Screening crystals of three elements by minimum direct gap

Calculations with PBE+D3(BJ) in CP2K 2026.2 search 12 crystals of three elements for a minimum direct gap of 1.45 eV, within 0.20 eV, one candidate at a time. Before these calculations, the crystal structures had been relaxed with PBEsol. For every candidate, the mean atomic mass is available beforehand and appears in the table below.

| candidate | mean atomic mass (u) |
|---|---|
| ZnGeN2 (P2_1/c) | 42 |
| GaAlN2 (Pmc2_1) | 31 |
| RbLiF2 (C2/c) | 33 |
| Ga5As4P (R3m) | 68 |
| BiSbO4 (P2_1/c) | 66 |
| In6AsP5 (C222) | 77 |
| Li2PbO2 (P2_12_12_1) | 51 |
| ZnCd7Te8 (P3m1) | 117 |
| Mg2ZnO3 (C2/m) | 27 |
| MgZnO2 (R3m) | 30 |
| LuPO4 (P6_222) | 45 |
| GaAsO4 (P3_121) | 35 |

For crystals of three elements, earlier results link a higher mean atomic mass to a smaller minimum direct gap in most cases, and the search relies on this link.

For the first candidate, LuPO4, the calculation gives 5.55 eV.

To bring the result down, the next candidate is ZnCd7Te8, whose mean atomic mass of 117 u is higher. It gives 0.71 eV.

To raise the result, the next candidate is In6AsP5, whose mean atomic mass of 77 u is lower. It gives 0.48 eV.

Against expectation, In6AsP5 lands further from the target. The mean atomic mass alone does not govern the result, so we keep searching. Since the value is too low, the search moves to BiSbO4, whose mean atomic mass is lower at 66 u. Its result is 1.46 eV.

This crystal fits the target of 1.45 eV, and the search concludes after four runs in total.